**Exercise: finding a target density among crystals of three elements**

In this exercise, the density of 13 crystals of three elements is calculated one candidate at a time, using SevenNet-0 in SevenNet, until one comes within 0.3 g/cm³ of 5.1 g/cm³. For every candidate, the mean atomic mass is already known and is given in the following table.

| candidate | structure | mean atomic mass (u) |
|---|---|---|
| ZrTiSe4 | P-4m2 | 76 |
| ReWO6 | P4/mmm | 58 |
| Co2PdSi6 | P-3m1 | 44 |
| AlNi6Ru | P4/mmm | 60 |
| HfVO4 | I4_1md | 49 |
| Al4As3N | I-42m | 43 |
| Pd4SeS7 | R3 | 61 |
| Si3Ge5Sn2 | Imm2 | 68 |
| Co2IrSi6 | P-3m1 | 53 |
| CoNi2Pt12 | I4/m | 168 |
| Zr3N2O3 | Cmcm | 44 |
| Li2Au3Sn | C2/m | 121 |
| FeNi2Pt | R-3m | 92 |

Among crystals of three elements, a higher mean atomic mass has mostly gone with a higher density in earlier results. This helps us decide which candidate to try.

1. First, AlNi6Ru is calculated, giving a density of 8.7 g/cm³.
2. Too high. A lower mean atomic mass should help, so Co2PdSi6 is next, with a mean atomic mass of 44 u. It gives 5.2 g/cm³.

That is within the tolerance, so the search ends here after two runs.